The question here is at which share of Te replaced by S the lattice parameter a of Bi2Te2Se (P2/m) reaches 7.1567 Å, within 0.0200 Å. Calculations with optB88-vdW in SIESTA are used to answer it. Within this work, runs are possible at 0, 25, 50, 75 and 100 % and at no other settings.

At 50 %, the first run yields 7.3633 Å. The value is too high. Which way to move is not yet known from one run, so 100 % is tried next and gives 7.1485 Å. The tolerance is satisfied at this point, which concludes the search. Exactly 7.1567 Å would follow, by interpolation between the runs, at about 98.1 %.